**The number of layers at which WSe2 (P6_3/mmc) reaches a target electron affinity**

We look for the number of layers at which the electron affinity of WSe2 (P6_3/mmc) reaches 3.762 eV within 0.020 eV, and answer this with PBE+D3(BJ) calculations in GPAW. Only the settings 1, 2, 3 and 4 layers are open to calculation.

The search begins at 1 layer, where the result is 3.423 eV. A first result below the target at the outermost setting leaves only one direction open. The search therefore turns to 2 layers and finds 3.667 eV. The result approaches the target but does not reach it. A run further on, at 4 layers, gives 3.805 eV. Between 2 layers and 4 layers the result passes the target, so we run at 3 layers next. This gives 3.760 eV. This lies within the tolerance of the target, so the search ends.